## The biaxial strain in the (001) plane at which Al4NiCu2Pt (Pmmm) reaches a chosen volume per atom

The volume per atom of Al4NiCu2Pt (Pmmm) depends on the biaxial strain in the (001) plane, and the task is to find the setting at which it equals 13.356 Å³ within 0.009 Å³. All calculations use PBE in CP2K 2026.2. Only the settings -2, -1, 0, +1 and +2 % are available for the runs.

The first calculation, at +1 %, gives 13.508 Å³. So far the value is too high. Since stretching a crystal usually gives it more volume, the next setting should lie on the side that corrects this, and 0 % was chosen. It gave 13.435 Å³. A straight line through the last two results reaches the target at about -1.1 %. The nearest available setting is -1 %, which gives 13.375 Å³. The change was in the right direction, though too small, and the setting is therefore taken further, to -2 %. The result is 13.353 Å³. With this result the target of 13.356 Å³ is met within the tolerance, and the search ends.

The table below lists all of the runs described above, in the order in which they were carried out.

```
strain (%)  volume per atom (Å³)
1                         13.508
0                         13.435
-1                        13.375
-2                        13.353
```